Screening of crystals that contain palladium for a chosen Grüneisen parameter

Among 12 crystals that contain palladium, one with a Grüneisen parameter of 2.16 is sought. The tolerance is 0.03. Calculations use PBEsol in VASP and cover one candidate per run. Input data: the bulk modulus of each candidate, from earlier calculations.

```
candidate,structure,bulk modulus (GPa)
CuPd3,Cu3Au type,195.0
PdBiSe,P2_13,95.3
LuPd,CsCl type,112.6
TaPd,P4/mmm,230.7
SrPd2As2,Fmmm,92.9
CdPdF6,R-3,29.8
LaPd3,Cu3Au type,131.2
LiHfPd2,Heusler,132.5
PdRh,P4/mmm,248.2
SrPd5,P6/mmm,129.7
LiMgCdPd,F-43m,75.6
LuPdSb,half-Heusler,104.0
```

The choice of candidates relies on earlier results for crystals that contain palladium. There, the Grüneisen parameter mostly rises with the bulk modulus. Those with a higher bulk modulus mostly have a larger Grüneisen parameter.

1. Run 1: SrPd5. Result: 1.85.
2. The value lies below the target. So the next candidate should have a higher bulk modulus. LiHfPd2 is chosen, at 132.5 GPa. Its result is 1.52.
3. LiHfPd2 did not bring the result closer. The bulk modulus is only a rough guide. Since the value is too low, TaPd follows. Its bulk modulus of 230.7 GPa is higher. The calculation gives 2.18.

This crystal is the one sought. The search ends after three runs.